Which of the 11 crystals that contain tungsten has a formation energy of 0.258 eV/atom, to within 0.020 eV/atom? Calculations with r2SCAN+SOC in the unnamed code answer this, taking one candidate at a time.

Values of mean nearest-neighbour distance for the candidates, from earlier calculations:

| candidate | structure | mean nearest-neighbour distance (Å) |
|---|---|---|
| NbWC | P4/nmm | 2.10 |
| TaW5Mo2 | I4/mmm | 2.75 |
| TaW2Si6 | Fmmm | 2.62 |
| V3WSi2 | Fmm2 | 2.46 |
| WSi2C3 | P3m1 | 1.91 |
| Ti2TaW5 | I4/mmm | 2.75 |
| AlW2 | P4_2/mnm | 2.55 |
| InRu2W | Heusler | 2.72 |
| TiCuRuW | P4mm | 2.59 |
| Nb2W2CN3 | P3m1 | 2.17 |
| AgPtW3Mo3 | Pmmm | 2.79 |

For crystals that contain tungsten, earlier results indicate that the formation energy is mostly higher where the mean nearest-neighbour distance is larger. The search uses this as a guide.

Starting with TaW5Mo2, the calculated formation energy is -0.045 eV/atom. Too low. Next: AgPtW3Mo3, with a larger mean nearest-neighbour distance (2.79 Å). Result: 0.260 eV/atom. With this result the crystal matches the target of 0.258 eV/atom within the tolerance, and the search stops.